At which share of Si replaced by Pb does Si3Sn (R3m) have a volume per atom of 24.56 Å³? A deviation of up to 0.90 Å³ is accepted. The search uses SevenNet-l3i5 calculations run in SevenNet. No runs can be made at settings other than 0, 16.7, 50 and 100 %.

Run 1: 50 %. Result: 33.02 Å³.

The result lies above the target. The direction of change is not yet known. A second run follows at 0 %. It gives 23.95 Å³.

The tolerance is met. The search concludes with two runs in total.